### Hunting through films with (010) faces that contain nitrogen for a target minimum direct gap

I had 11 films with (010) faces that contain nitrogen and wanted one with a minimum direct gap of 2.20 eV, give or take 0.06 eV. Using PBE in VASP, I calculated the minimum direct gap for one candidate after another. I started from earlier calculations, which provide the mean nearest-neighbour distance of every candidate, as listed below.

```
candidate      crystal structure    film  mean nearest-neighbour distance (Å)
Sc3Al2N5(010)               Immm   4.4 Å                                 2.09
AlBN2(010)                    Cm   5.4 Å                                 1.57
Sc2GaN3(010)                Immm   4.5 Å                                 2.14
Sc4InN5(010)                Immm   6.8 Å                                 2.22
YScInN3(010)                Imm2   7.1 Å                                 2.30
ScInN2(010)                 Pmmn   9.2 Å                                 2.25
AlB2N3(010)                   Cm   6.6 Å                                 1.53
AlAuC2N4(010)               C2/m   7.9 Å                                 1.42
GaInN2(010)               Pmc2_1   5.9 Å                                 1.98
Sc5InN6(010)                Cmmm  20.5 Å                                 2.23
AlGa2N3(010)                Imm2  14.3 Å                                 1.91
```

Earlier results offer a useful hint for films with (010) faces that contain nitrogen. Those with a larger mean nearest-neighbour distance mostly have a smaller minimum direct gap, so I chose with that in mind. First up is Sc5InN6(010), with a minimum direct gap of 0.35 eV. The value is too low, so the next candidate has a smaller mean nearest-neighbour distance: AlAuC2N4(010), at 1.42 Å, giving 2.31 eV. Drawing a straight line through the last two results, I expect the target near a mean nearest-neighbour distance of 1.47 Å. The closest candidate left is AlB2N3(010), at 1.53 Å, which gives 2.16 eV. This is the crystal I was looking for, and the search ends after three runs.